**Selection of crystals with the rock-salt structure that contain nitrogen by longitudinal speed of sound**

This memo describes a search among 11 crystals with the rock-salt structure that contain nitrogen for one with a longitudinal speed of sound of 6.3 km/s, within 0.1 km/s. Candidates are calculated one by one with CHGNet 0.3.0 in the chgnet package. The following table summarises the volume per atom of the candidates, taken from earlier calculations.

| candidate | volume per atom (Å³) |
|---|---|
| CrN | 9.0 |
| AlN | 8.4 |
| VN | 8.8 |
| ScN | 11.6 |
| TaN | 10.8 |
| HfN | 11.6 |
| InN | 13.2 |
| ThN | 17.3 |
| TiN | 9.6 |
| ZrN | 12.3 |
| LaN | 18.6 |

For crystals with the rock-salt structure that contain nitrogen, earlier results indicate that the longitudinal speed of sound is mostly lower where the volume per atom is larger. This trend is used to select the next candidate.

The first candidate is InN, whose longitudinal speed of sound comes out as 4.2 km/s. The result lies below the target, so CrN is taken next because of its smaller volume per atom of 9.0 Å³. It gives 6.0 km/s. Since the result falls short of the target, the next candidate should have a smaller volume per atom. This is AlN (8.4 Å³), which gives 9.9 km/s. The result lies above the target, so VN is taken next because of its larger volume per atom of 8.8 Å³. It gives 6.2 km/s. This is the crystal in question, and no further candidates are examined.